## A mean nearest-neighbour distance to order: choosing from crystals that contain carbon

Which of 11 crystals that contain carbon has a mean nearest-neighbour distance of 1.6552 Å, within 0.0300 Å? I calculated the mean nearest-neighbour distance with PET-OMAD-S in UPET 0.3.1, one candidate at a time.

For every candidate, the mean atomic mass is already known:

```
candidate          mean atomic mass (u)
NbWCN (R3m)                       75.69
Na2Mg2TeC (Pmm2)                  39.03
TiTaSiC3 (C222_1)                 48.82
TaNbCN (Amm2)                     74.97
TiSiGeC (P3m1)                    40.15
NbSnC2 (R3m)                      58.91
Li2CO3 (C2/c)                     12.31
GeSn2C2 (R3m)                     66.81
CO2 (P4_12_12)                    14.67
Nb8CN7 (C2/m)                     53.33
Na2CO3 (C2/m)                     17.66
```

Earlier results for crystals that contain carbon show that those with a higher mean atomic mass mostly have a larger mean nearest-neighbour distance, and I used this to guide my choice.

I started with Na2Mg2TeC, which gives 2.5014 Å. Since the value is too high, I chose Li2CO3, with a mean atomic mass of 12.31 u, which is lower. The result is 1.4884 Å. A straight line through the last two results puts the target at a mean atomic mass of about 16.71 u. Of the remaining candidates, Na2CO3 comes nearest (17.66 u), and it gives 1.6760 Å. With this, the search is over: this crystal is the one I was after.